Calculations with RPBE in GPAW determine the biaxial strain in its plane at which PtSnTe4 (single layer) has a film height of 3.222 Å, to within 0.006 Å. Runs are available only at 0, +1.2, +2.4 and +3.6 %.

At 0 % the result is 3.306 Å.
Run one sat at the edge of the available settings and came out too high. With one side left to search, +2.4 % is next. Result: 3.221 Å.
The target was 3.222 Å. This result is within tolerance, and the search stops here.